# Selecting from point defects in crystals that contain aluminium by maximum gap near the Fermi level

Among 10 point defects in crystals that contain aluminium, we look for a maximum gap near the Fermi level of 2.53 eV, allowing 0.08 eV. Candidates are calculated one after another with PBE+D3 in CP2K. The table below lists the distance to the site's neighbours for every candidate, taken from earlier calculations.

\begin{tabular}{lrrr}
\hline
candidate & crystal structure & defect & mean distance to neighbours (Å) \\
\hline
AlGa3O6 & R3 & 8.33\% Sn & 2.141 \\
GaAlN2 & P3m1 & 11.1\% Ge & 1.945 \\
Al3SbAs2 & P3m1 & P-doped, cell of 24 atoms & 2.402 \\
Al4As3P & Pmm2 & Sn-doped, cell of 32 atoms & 2.618 \\
AlBAs2 & R3m & Ge-doped, cell of 28 atoms & 2.563 \\
GaAlAs2 & Cm & 25\% Se, −0.8\% biaxial strain in the (100) plane & 2.543 \\
Al2Se2BrCl & Pmm2 & S-doped, −1.2\% biaxial strain in the (001) plane, cell of 24 atoms & 2.226 \\
AlGa2Sb2As & Imm2 & Si-doped, cell of 30 atoms & 2.417 \\
Al7As6P & Imm2 & Ge-doped, cell of 28 atoms & 2.515 \\
Al4AsP3 & Amm2 & C-doped, −1.2\% biaxial strain in the (001) plane, cell of 32 atoms & 1.983 \\
\hline
\end{tabular}

In earlier results for point defects in crystals that contain aluminium, candidates with a larger distance to the site's neighbours were mostly those with a smaller maximum gap near the Fermi level. This informs which one we try next.

1. We start with Sn-doped Al4As3P, which gives 0.94 eV.
2. The value is too low, and AlGa3O6 with 8.33% Sn, having a smaller distance to the site's neighbours of 2.141 Å, is therefore examined. It gives 2.53 eV.

This is the crystal we were after, which completes the search.